**What share of Sc replaced by Al gives ScInN2 (R3m) the band gap we are after**

Calculations with PBE, run in CP2K, are used to find the share of Sc replaced by Al that brings the band gap of ScInN2 (R3m) to 1.20 eV, allowing 0.02 eV either way. The crystal structures had already been relaxed with PBEsol before these calculations were made. Only certain settings are open to the calculations here, namely 0, 33.3, 66.7 and 100 %.

The first run, at 100 %, gives 0.92 eV. The search began at an extreme setting, and the result came out too low. That leaves settings on one side only. Trying 33.3 % next gives 1.31 eV. If the last two results are joined by a straight line, the target lies at about 52 %. The nearest setting available, 66.7 %, gives 1.20 eV. The result is within the tolerance, so the search finishes after three runs.